At which pressure does GePb5C4 (P3m1) have a lattice parameter a of 3.799 Å, to within 0.002 Å? We address this with PBEsol calculations in VASP. Only the settings 0, 1, 2 and 3 GPa were available for the runs.

At 0 GPa, the calculation yields 3.816 Å. The value obtained so far is too high. Since pressure usually shortens the lattice parameters, the search moves to 1 GPa. This run gives 3.799 Å. This is close enough to the target value of 3.799 Å. The search therefore ends.